Tuning the band gap of GaInAsP (Pmm2) by pressure

To find the pressure at which the band gap of GaInAsP (Pmm2) comes to 0.41 eV within 0.01 eV, we ran PBEsol calculations in Quantum ESPRESSO. Runs were only possible at 0, 0.5, 1 and 2 GPa.

The search began at 0 GPa. The result was 0.26 eV. After the first run at the end of the range gave too low a value, the only settings left were on one side of it. We ran 0.5 GPa next. The result was 0.30 eV. The last two runs, joined by a straight line, pointed to about 1.88 GPa. The next run was at 2 GPa, the nearest available setting, and gave 0.41 eV. This was within the tolerance, so the search ended after three runs.